The effective electron mass of crystals of space group P3m1: locating a target value

Which crystal has an effective electron mass of 0.318 mₑ, within 0.010 mₑ? There are 13 crystals of space group P3m1 to choose from. We calculate the effective electron mass for one at a time, with WC in GPAW 26.7.0. The crystal structures were relaxed beforehand with r2SCAN.

Start with what is known. Earlier calculations give the following minimum direct gaps for the candidates.

```
candidate    minimum direct gap (eV)
Cd2Pb2Te3Se                    1.243
Ga3InN4                        0.671
CdPbTeSe                       1.082
ZnPbTeSe                       0.950
Al2Ga6AsP7                     1.268
Zn2HgS3                        0.342
MgZn2SeS2                      1.562
Ga3InP4                        0.827
TiSiC2                         1.267
Ga3In3AsP5                     0.522
GaIn5P6                        0.387
AlB2SbP2                       0.658
GaB2SbP2                       0.532
```

What do earlier results tell us? For crystals of space group P3m1, the effective electron mass is mostly larger when the minimum direct gap is larger. We pick candidates with this in mind.

1. The search begins with AlB2SbP2, which gives 0.357 mₑ.
2. The value is above the target. The next candidate should have a smaller minimum direct gap. We take GaB2SbP2, whose minimum direct gap is 0.532 eV. The result is 0.321 mₑ.

For GaB2SbP2 we get 0.321 mₑ. This is close enough to 0.318 mₑ. In total we made two runs.